A search of films with (010) faces for a chosen ionisation energy

Calculations with revPBE in SIESTA 5.4.2 are used, one candidate at a time, to find which of 12 films with (010) faces reaches an ionisation energy of 4.05 eV, allowing 0.08 eV. All structures were first relaxed with PBEsol, and the properties were then calculated on those geometries. The table below lists the band gap for each candidate, taken from earlier calculations.

| candidate | crystal structure | film | band gap (eV) |
|---|---|---|---|
| Na2MnCl4(010) | Pbam | 17.6 Å | 2.14 |
| Si4GeC3(010) | Cm | 6.4 Å | 0.64 |
| ScAlN2(010) | C2/m | 4.5 Å | 0.38 |
| Li2TiO3(010) | C2/c | 8.6 Å | 2.17 |
| La2MgTiO6(010) | P2_1/c | 8.4 Å | 3.05 |
| Ge2Sb2Te5(010) | Cm | 6.0 Å | 0.48 |
| Ca2CuO3(010) | Immm | 7.6 Å | 0.58 |
| Ag2Te(010) | P2_1/c | 6.6 Å | 0.58 |
| Si3Ge(010) | Cc | 6.7 Å, H-capped | 0.65 |
| CsPbI3(010) | Pnma | 9.5 Å | 2.84 |
| Ga3SbAs2(010) | Imm2 | 18.5 Å | 0.69 |
| Na2LiN3O6(010) | Imm2 | 5.1 Å | 2.35 |

For films with (010) faces, earlier calculations indicate that where the band gap is larger, the ionisation energy is mostly higher as well. This trend steers the search.

First to be calculated is Si3Ge(010), which comes out at 4.19 eV.

That is too high, so a crystal with a smaller band gap is chosen next: Ge2Sb2Te5(010), whose band gap is 0.48 eV. It gives 4.10 eV.

This meets the target of 4.05 eV within the tolerance, so this crystal is the match, after two runs.